For GaIn3P4 (P-43m), we look for the share of In replaced by Al that gives a band gap of 0.78 eV (within 0.04 eV). Calculations with PBEsol in VASP 6.6.1 will tell us. We can only run the calculation at a fixed set of settings. These are 0, 33.3, 66.7 and 100 %.

We start at 100 %. The result is 1.49 eV. We started at the extreme setting. The value was too high. So we can only move in one direction, and 33.3 % comes next. It gives 1.19 eV. We moved toward the target but stopped short. The next run is at 0 %, further on. The result is 0.77 eV. That meets the tolerance. No further runs are needed.